## Screening crystals that contain hafnium for a target band gap

Among 12 crystals that contain hafnium, which one has a band gap of 1.91 eV? The tolerance is 0.10 eV. Candidates are calculated one after another with PBE in CP2K.

Earlier calculations give the mean nearest-neighbour distance for every candidate. The following table lists them.

\begin{tabular}{lrr}
\hline
candidate & structure & mean nearest-neighbour distance (Å) \\
\hline
Zr3Hf2TiC2N4 & Amm2 & 2.25 \\
ZrHf3C4 & R-3m & 2.33 \\
HfNbGe2 & P4/mmm & 2.68 \\
HfZnP2 & R3m & 2.44 \\
Mg4HfSiO8 & C2/m & 1.92 \\
HfTaN2 & P-6m2 & 2.22 \\
Ba2Hf2N3Cl3 & P-4m2 & 2.46 \\
HfTi3O8 & Immm & 1.97 \\
Sr2HfSi2O8 & P4bm & 1.82 \\
Hf3Nb3Al2C4 & P3m1 & 2.33 \\
ZrHfGe2O8 & P422 & 1.88 \\
BaZrHfSnO6 & R3m & 2.17 \\
\hline
\end{tabular}

The choice of candidates follows a trend seen in earlier results for crystals that contain hafnium. In these, a larger mean nearest-neighbour distance usually comes with a smaller band gap.

First, Zr3Hf2TiC2N4 is calculated. The result is 0.00 eV. This is too low. A crystal with a smaller mean nearest-neighbour distance is next: HfTi3O8, with 1.97 Å. It gives 1.91 eV. This crystal fulfils the target of 1.91 eV. The search is complete.